# Target mean nearest-neighbour distance: a search across crystals of the CsCl type

The aim of this search is a mean nearest-neighbour distance of 2.60 Å within 0.02 Å among 16 crystals of the CsCl type. The mean nearest-neighbour distance of each candidate was calculated individually with optB86b-vdW in VASP. I used the already known mean atomic masses of the candidates, collected in the following table.

```
candidate  mean atomic mass (u)
ZnAu                        131
ScAg                         76
LiPt                        101
ZnAg                         87
BePd                         58
FeCo                         57
ZnCu                         64
CuPd                         85
TiRu                         74
HfZn                        122
TlBr                        142
AlRh                         65
FeNi                         57
MnMo                         75
NbRu                         97
ZnNi                         62
```

For crystals of the CsCl type, earlier calculations show that the mean nearest-neighbour distance mostly rises with the mean atomic mass: a higher mean atomic mass usually comes with a larger mean nearest-neighbour distance. This guided my choice. For the first candidate, ZnCu, the calculation gives 2.55 Å. Since the result falls short of the target, the next candidate has a higher mean atomic mass. I took AlRh (65 u) and obtained 2.59 Å. This crystal is therefore the one I was looking for.